## Finding a wanted band gap among crystals of space group I-4m2

Among 14 crystals of space group I-4m2, we look for a band gap of 0.86 eV, give or take 0.10 eV. The candidates are calculated one after another using PBEsol in GPAW. The geometries used here come from an earlier relaxation with PBE.

The candidates and their mean atomic mass, which is known in advance, are as follows.

```
candidate,mean atomic mass (u)
GaInGeSe4,82
KMg2AsS,39
GaGeBiSe4,95
GaIn2P3,65
HfSi2GeO8,36
WSiO4,46
InGeBiSe4,102
GeBiSbSe4,103
YTaSi2O8,38
YAlIn2N4,50
YTaSiGeO8,42
Al3As2P,44
ZrHfSi2O8,38
GaGeBiS4,69
```

Earlier results for crystals of space group I-4m2 show that those with a higher mean atomic mass mostly have a smaller band gap. We use this to guide the choice.

The first candidate is YTaSi2O8, with a band gap of 3.27 eV.

Too high. We move to GaGeBiS4, whose mean atomic mass is higher at 69 u, and get 0.00 eV.

A straight line through the last two results puts the target at a mean atomic mass of about 61 u. Of the crystals left, GaIn2P3 comes nearest, at 65 u, and gives 0.56 eV.

Too low. We move to YAlIn2N4, whose mean atomic mass is lower at 50 u, and get 0.00 eV.

This time the rule of thumb fails: YAlIn2N4 takes us further from the target, which shows that the mean atomic mass alone does not decide the outcome. We continue. We need to go up, so we try a lower mean atomic mass: YTaSiGeO8 at 42 u, which gives 3.30 eV.

A linear estimate from the last two results points to a mean atomic mass near 48 u. Among those left, WSiO4 is closest with 46 u, and its result is 0.84 eV.

This crystal is the one we were looking for, and the search stops here.